Calculations with PBE+D3(BJ), run in VASP 6.6.1, are used to locate the biaxial strain in the (0001) plane at which the density of Ga8Se7S (P3m1) comes to 4.97 g/cm³, with a tolerance of 0.01 g/cm³. Calculations are available at -1, -0.5, 0, +0.5 and +1 % and at no other settings.

At −1 %, the starting point, the result is 5.00 g/cm³. The value so far is too high. Since stretching a crystal usually lowers its density, the next setting is 0 %, which gives 4.93 g/cm³. According to a straight line through the two most recent results, the target lies at about −0.57 %. Since the nearest setting available is −0.5 %, the next run is made there and gives 4.97 g/cm³. Since this falls within the tolerance, the search is complete.